# Searching crystals that contain fluorine for a chosen maximum zone-centre phonon frequency without LO shift

Here the task was to find, among 10 crystals that contain fluorine, a crystal with a maximum zone-centre phonon frequency without LO shift of 212 cm⁻¹ (tolerance 5 cm⁻¹). We worked through them one by one with CHGNet 0.3.0+D3(BJ) calculations in the chgnet package. Earlier calculations had already given us the mean nearest-neighbour distance of all the candidates. They are listed here.

| candidate | structure | mean nearest-neighbour distance (Å) |
|---|---|---|
| ScF3 | ReO3 type | 2.03 |
| CrF2 | P2_1/c | 2.03 |
| InF3 | ReO3 type | 2.09 |
| YF3 | ReO3 type | 2.19 |
| KMnTlF4 | I4mm | 2.26 |
| RbKMnF4 | I4mm | 2.28 |
| KNaMnF4 | I4mm | 2.17 |
| CsKMnF4 | I4mm | 2.33 |
| KNiF3 | cubic perovskite | 2.18 |
| CsPbF3 | cubic perovskite | 2.63 |

We relied on a trend from earlier results for crystals that contain fluorine: a larger mean nearest-neighbour distance mostly came with a lower maximum zone-centre phonon frequency without LO shift. The search began with ScF3, at 370 cm⁻¹. Since the result was above the target, we moved to a larger mean nearest-neighbour distance and took RbKMnF4 (2.28 Å), which gave 360 cm⁻¹. It was too high, so we went for a crystal with a larger mean nearest-neighbour distance. That was CsPbF3, at 2.63 Å, and it came out at 211 cm⁻¹. That result met the target, and we were done after three runs.